To find the biaxial strain in the (100) plane giving Ti2NiIrSi2 (Pmn2_1) a density of 8.26 g/cm³ (tolerance 0.02 g/cm³), a series of PBEsol calculations was run in VASP 6.6.1. Permitted settings for the runs: -3, -1.5, 0, +1.5 and +3 %.

The search starts at 0 %, with a result of 8.19 g/cm³. The last value is too low. Because stretching a crystal usually lowers its density, the search moves to -3 %. The result there is 8.45 g/cm³.

A straight line through the last two points meets the target at about -0.8 %, so the next run is at -1.5 %, the nearest available setting. It gives 8.31 g/cm³. The target of 8.26 g/cm³ falls between the results for -1.5 % and 0 %, which are neighbouring settings, but neither result is within the tolerance. No available setting meets the target. The nearest result is 8.31 g/cm³, from -1.5 %. A straight line between the two results gives 8.26 g/cm³ at about -0.9 %.